At which strain along [11-20] under uniaxial stress does the uniaxial stress of Sb2Te3 (R-3m) come to 0.46 GPa, within 0.08 GPa? I tried to answer this with LDA calculations in CP2K 2026.2. Only the following settings could be computed: -1.5, -0.75, +0.75 and +1.5 %.

My first run, at +1.5 %, gives 0.82 GPa. So far the value was too high. It is well established that more stretching needs more tensile stress, so the next setting to try was −0.75 %, and it gave −0.41 GPa.

Fitting a straight line to the last two runs points to about +0.84 %. The nearest setting, +0.75 %, gives 0.41 GPa. That is close enough to the target of 0.46 GPa, so the search ends after three runs.